Setting the volume per atom of Si2Ge5Sn3 (R3m) by varying the strain along [0001] under uniaxial stress

The aim is the strain along [0001] under uniaxial stress at which Si2Ge5Sn3 (R3m) has a volume per atom of 26.01 Å³, to within 0.02 Å³. Calculations use MACE-MPA-0 in MACE. Only the settings -0.8, 0, +0.8 and +1.6 % are available for calculation, and no values in between can be run.

Starting at 0 %, the result is 25.90 Å³. It is known that stretching a crystal usually gives it more volume. Because the current value is too low, the next run used +1.6 % and obtained 26.12 Å³. By a straight line through the last two runs, the target lies at about +0.80 %. Taking the nearest setting, +0.8 %, the result is 26.01 Å³. This is within the tolerance. The search is complete after three runs.